**TiSi2GeO8 (P3m1): pressure required for a specified density**

Calculations with PET-OMAD-S in UPET are used to find the pressure at which TiSi2GeO8 (P3m1) has a density of 2.22 g/cm³, within 0.02 g/cm³. The workflow accepts 0, 5, 10, 15 and 20 GPa as settings and no others.

Starting at 0 GPa, the run returns 2.15 g/cm³.

The current value is too low. Since pressure raises the density, the next run uses 5 GPa, which gives 2.23 g/cm³.

With this result inside the tolerance, the workflow finishes after two runs.